For TiNb2Mo5 (Cm) we set out to find the biaxial strain in the (001) plane at which its density reaches 9.228 g/cm³, within 0.010 g/cm³, by calculation with r2SCAN in VASP 6.6.1. The calculations could only be carried out at -2.4, -1.6, -0.8 and 0 %, so the answer has to be read from these settings.

At 0 %, the first calculation returned 9.146 g/cm³. The value obtained so far was too low, and since stretching a crystal usually lowers its density, the search moved to -1.6 %, which gave 9.297 g/cm³.

Following a straight line through the previous two results, we expected to meet the target at about -0.87 %. The closest available setting, -0.8 %, gave 9.224 g/cm³. Since this is within the tolerance, the search was complete.